Task: among 10 point defects in crystals that contain oxygen, find one with a defect formation energy of 10.03 eV, within 0.40 eV. I compute one candidate at a time, using PET-OMat-S in UPET 0.3.1. Earlier calculations give the outward shift of the neighbours of each candidate:

| candidate | crystal structure | defect | mean outward shift of neighbours (Å) |
|---|---|---|---|
| Zn2GeSnO6 | R3 | Sn vacancy, cell of 39 atoms | 0.14 |
| Mg2Zn3O5 | R3m | Mg vacancy (site 1 of 2), cell of 29 atoms | 0.27 |
| ZnGa2O4 | spinel | Ga-on-Zn antisite, cell of 28 atoms | -0.05 |
| LaLuCO | R3m | Lu vacancy, cell of 27 atoms | 0.40 |
| Al2O3 | C2/m | O vacancy (site 2 of 3), cell of 29 atoms | -0.08 |
| GaIn3Cu4O8 | P-3m1 | Cu vacancy (site 2 of 2), cell of 47 atoms | 0.09 |
| ZnAlInO4 | R3m | Al vacancy, cell of 48 atoms | 0.31 |
| MgCdSn2O6 | R3 | Mg vacancy, cell of 39 atoms | 0.13 |
| Mg3B2O6 | Pnnm | B vacancy, cell of 43 atoms | 0.25 |
| Zn4SiSnO8 | I-4 | Zn vacancy, cell of 27 atoms | 0.11 |

Among point defects in crystals that contain oxygen, a larger outward shift of the neighbours has mostly gone with a higher defect formation energy in earlier results. This guides my choice.

Starting with the Sn vacancy in Zn2GeSnO6: 8.65 eV. That is below the target. Next is the B vacancy in Mg3B2O6, with a larger outward shift of the neighbours of 0.25 Å. Result: 10.07 eV. That matches 10.03 eV, so the search ends here.